Determination of the biaxial strain in the (110) plane yielding a specified mean nearest-neighbour distance for ScBiTeO2 (I4mm)

Calculations with PBEsol in VASP were used to find the biaxial strain in the (110) plane at which ScBiTeO2 (I4mm) attains a mean nearest-neighbour distance of 2.394 Å, within 0.002 Å. The settings available for the runs are limited to -3, -2, -1 and 0 %.

Initially, a value of 2.371 Å was obtained at -2 %. Because stretching a crystal usually moves its atoms apart, a value that is too low indicates on which side the next setting should lie. Accordingly, -1 % was tried, with a result of 2.382 Å.

According to a straight line through the two latest results, the target lies at about +0.1 %. At 0 %, the nearest possible setting, 2.394 Å was obtained. The value agrees with the target of 2.394 Å within the tolerance, and the search was therefore stopped after three runs.